For a set of 10 crystals of space group I-42d, the task is to find one with a band gap of 1.100 eV, within 0.070 eV. Candidates are calculated one by one with LDA in FLEUR. Before these calculations, the structures were relaxed with a different method, HSE06.

The candidates and their known mean atomic masses are listed in the table.

```
candidate  mean atomic mass (u)
AlAgSe2                      73
MgGeAs2                      62
ZnGeP2                       50
CdGeP2                       62
ZnGeAs2                      72
InCuTe2                     108
GaAuS2                       83
LiGaS2                       35
AlAgS2                       50
ZnGeSb2                      95
```

Among crystals of space group I-42d, a higher mean atomic mass has mostly come with a smaller band gap in earlier results. The search used this to decide which candidate to try. The first candidate is MgGeAs2, and its band gap comes out as 0.560 eV. Since the value is too low, the next candidate is ZnGeP2, with a lower mean atomic mass of 50 u. Its result is 1.113 eV. The result matches the target of 1.100 eV within the tolerance, so this crystal is the one sought.